Which of these 10 crystals that contain strontium has a maximum zone-centre phonon frequency without LO shift of 1042.1 cm⁻¹, within 10.0 cm⁻¹? I answered this with PET-OMAD-S calculations in UPET, one candidate after another.

For each candidate the table gives the known mean atomic mass.

```
candidate     structure  mean atomic mass (u)
Sr3Ca3Au2Hg2       Amm2                   118
SrSiSb               R3                    79
SrGa2Ir3         P6/mmm                   134
Sr6SnO8           Fm-3m                    51
SrMgSe2          P4/mmm                    67
BaSrPd4P4          C2/m                    77
SrH2               Pnma                    30
Sr2Ge              Pnma                    83
Sr6BiAsN2         Fm-3m                    84
SrZn4S5            R-3m                    51
```

For crystals that contain strontium, earlier results suggest that the maximum zone-centre phonon frequency without LO shift is mostly lower when the mean atomic mass is higher. I pick the next candidate with this in mind.

1. For SrGa2Ir3, the first candidate, I get 278.1 cm⁻¹.
2. That is too low, so I take a crystal with a lower mean atomic mass: Sr6SnO8, with 51 u. It gives 469.5 cm⁻¹.
3. The result is too low. Next is SrH2, whose mean atomic mass is lower at 30 u, and it gives 1043.0 cm⁻¹.

This crystal meets the target within the tolerance, and I stopped after three runs.